At which biaxial strain in the (001) plane does the density of TiN (rock salt) reach 5.22 g/cm³, within 0.01 g/cm³? We answer this with MEAM calculations in LAMMPS. Keep in mind that runs exist for -1, 0, +1 and +2 % only.

Starting at +1 %, we obtain 5.30 g/cm³. The current value is too high. We know that stretching a crystal usually lowers its density. That points to +2 % as the next setting, and it gives 5.22 g/cm³. That meets the target of 5.22 g/cm³ within the tolerance, and the search ends.